The workflow varies the biaxial strain in the (0001) plane for ZnBe5Cd3Hg3S12 (P31m). It stops when the calculated volume per atom is within 0.07 Å³ of 20.13 Å³. All runs use r2SCAN in VASP. Calculations are restricted to the settings -4.5, -3, -1.5 and 0 %.

The search starts at -1.5 %. The result is 19.69 Å³. The current value is too low. It is known that stretching a crystal usually gives it more volume. The search therefore moves to 0 %, which gives 20.12 Å³. The result is close enough to the target. The search finishes after two runs.